Search over pressure for NbWO5 (I4mm). Target density: 4.570 g/cm³ within 0.020 g/cm³. Each run is a PET-OMat-S calculation in UPET 0.3.1. The choice is limited to 0, 2, 4, 6 and 8 GPa. Runs at other settings are not possible.

Starting point: 0 GPa. Result: 4.391 g/cm³. Pressure raises the density. The value so far is too low. So 4 GPa is tried next. It gives 4.556 g/cm³. The target was 4.570 g/cm³. This result is within the tolerance. No further runs are needed.